Task: find which of 11 crystals of space group I-42m had an onset of strong absorption of 1.342 eV, within 0.080 eV. The onset of strong absorption was calculated with r2SCAN in VASP 6.6.1, one candidate at a time. The minimum direct gap of each candidate was already known from earlier calculations:

| candidate | minimum direct gap (eV) |
|---|---|
| Cu2HgGeS4 | 0.3 |
| Zr3HfO8 | 4.8 |
| CdCu2SiSe4 | 0.7 |
| GaInCu2S4 | 0.6 |
| CdCu2SiTe4 | 0.7 |
| ZnBeSn2As4 | 0.6 |
| CdCu2GeSe4 | 0.2 |
| ZnCu2GeS4 | 0.8 |
| Li2GaInS4 | 2.6 |
| ZnBeSi2As4 | 1.0 |
| GaInAg2S4 | 0.9 |

Guide for the choice: in earlier results for crystals of space group I-42m, those with a larger minimum direct gap mostly also had a higher onset of strong absorption.

1. Run 1 was on ZnBeSn2As4. The onset of strong absorption came to 1.819 eV.
2. Result too high. Moved to a smaller minimum direct gap with CdCu2GeSe4 (0.2 eV): 1.312 eV.

Its result lay within the tolerance, so this was the crystal looked for. The search ended after two runs.